Biaxial strain in the (001) plane as a control on the mean nearest-neighbour distance of MgZn3O4 (Pmm2)

Which biaxial strain in the (001) plane gives MgZn3O4 (Pmm2) a mean nearest-neighbour distance of 1.9955 Å, within 0.0005 Å? We answer this with PBE calculations in VASP. Here the calculation accepts only a few settings, namely -1.5, -0.75, 0, +0.75 and +1.5 %.

We begin at 0 %, which gives 1.9939 Å. The value so far is too low. Since stretching a crystal usually moves its atoms apart, we move to +1.5 %, which gives 1.9991 Å. The last two runs, joined by a straight line, put the target at about +0.46 %. We take +0.75 % as the nearest setting and find 1.9965 Å. The search ends without a match. Between the neighbouring settings 0 % and +0.75 % the result crosses 1.9955 Å, yet both miss the tolerance. +0.75 % gives the nearest value, 1.9965 Å, and the crossing lies at about +0.46 % by linear interpolation.